Using PBEsol in VASP, the mean nearest-neighbour distance was calculated for one candidate at a time, to find which of 10 crystals of space group P422 reaches 2.739 Å, within 0.020 Å. For each candidate the mean atomic mass is already known. It is listed here.

| candidate | mean atomic mass (u) |
|---|---|
| Hf8AlGe3 | 139.40 |
| ZrWTe8 | 129.59 |
| TaNbSe8 | 90.56 |
| Hf8Al3Ge | 131.79 |
| ZrHfSi2S8 | 48.53 |
| Al8CoCu2Rh | 42.07 |
| HfWTe8 | 138.31 |
| Zn2Al8NiCu | 39.07 |
| ZrHfGe2S8 | 55.95 |
| Nb8GaNi2Si | 79.87 |

Among crystals of space group P422, a higher mean atomic mass has mostly gone with a larger mean nearest-neighbour distance in earlier results, and the search uses this. First in line is ZrHfSi2S8. Its mean nearest-neighbour distance is 2.253 Å. The value falls short, which points to a crystal with a higher mean atomic mass. Next is Hf8AlGe3 (139.40 u), giving 2.743 Å. The search is finished: this is the crystal that was sought, found after two runs.